Setting the static permittivity of LiF (rock salt) by biaxial strain in the (001) plane

For LiF (rock salt), we look for the biaxial strain in the (001) plane that brings the static permittivity to 9.81, to within 0.07, using PBEsol calculations in VASP. For this, the options are -1.6, -0.8, 0, +0.8 and +1.6 %, with nothing outside that list.

At 0 %, the first result is 8.74. This is too low, and the right direction is not yet known. At −1.6 %, the second run gives 8.49. The last step went the wrong way, so the next run is at +0.8 %, on the other side. It gives 9.18.

The last step went the right way but not far enough, so the next run goes further, to +1.6 %. It gives 9.85. This is close enough to 9.81, and the search ends. By interpolation, the setting for exactly 9.81 would be about +1.552 %.